Matching a wanted surface energy among films with (11-20) faces

The task: find among 11 films with (11-20) faces one whose surface energy is 3.125 J/m², within 0.100 J/m². I worked through the candidates one at a time with LDA in GPAW. For each candidate, the mean nearest-neighbour distance is known from earlier calculations. Here are the values.

| candidate | crystal structure | film | mean nearest-neighbour distance (Å) |
|---|---|---|---|
| Ba2PCl(11-20) | R-3m | 6.8 Å | 3.064 |
| GaBSbAs(11-20) | R3m | 3.8 Å | 2.136 |
| GeSn2C(11-20) | R3m | 7.7 Å | 2.252 |
| AgAu2Sn(11-20) | P-6m2 | 6.2 Å | 2.703 |
| TaN(11-20) | WC type | 8.7 Å | 2.126 |
| TlPb(11-20) | R-3m | 6.9 Å | 3.191 |
| NaNbSeS(11-20) | P-6m2 | 5.1 Å | 2.524 |
| CaBe2As2(11-20) | P-3m1 | 7.6 Å | 2.337 |
| HfTiN2(11-20) | P-6m2 | 7.5 Å | 2.051 |
| NaAlSeS(11-20) | R3m | 5.4 Å | 2.418 |
| Si2Ge5C(11-20) | P3m1 | 9.4 Å | 2.195 |

To pick the next candidate, I leaned on a pattern seen in earlier results for films with (11-20) faces: where the mean nearest-neighbour distance is larger, the surface energy is mostly lower. The first candidate is Ba2PCl(11-20), and its surface energy comes out as 0.756 J/m². Since the value is too low, I chose Si2Ge5C(11-20), with a mean nearest-neighbour distance of 2.195 Å, which is smaller. The result is 0.947 J/m². The value is too low, so the next candidate has a smaller mean nearest-neighbour distance: HfTiN2(11-20), at 2.051 Å, giving 3.180 J/m². That value is what I was looking for, so the search ends with this crystal.